Searching among crystals of three elements for a given volume per atom

The question addressed here is which of 9 crystals of three elements has a volume per atom of 11.93 Å³, within 0.90 Å³. The volume per atom is calculated with AM05 in SIESTA 5.4.2 for one candidate at a time. For all candidates the mean atomic mass is known in advance, as the following table shows.

| candidate | structure | mean atomic mass (u) |
|---|---|---|
| HfSnO4 | Cmmm | 60.20 |
| Y2PS | P4/mmm | 60.21 |
| InAg9Sn2 | P-6m2 | 110.26 |
| MgCd4O5 | Cm | 55.39 |
| LaNiO3 | R-3c | 49.12 |
| CsPbI3 | Cmcm | 144.16 |
| YHSe | P-6m2 | 56.30 |
| Rb4MoS4 | P-43m | 62.90 |
| CdTiO3 | R-3 | 41.65 |

The choice of candidates is guided by earlier results for crystals of three elements, in which the volume per atom is mostly larger where the mean atomic mass is higher.

For the first candidate, Y2PS, the result is 21.22 Å³.

With the value too high, the next choice is CdTiO3, which has a lower mean atomic mass of 41.65 u and gives 11.85 Å³.

With this result, the crystal in question is identified as the one that was sought, after two runs in total.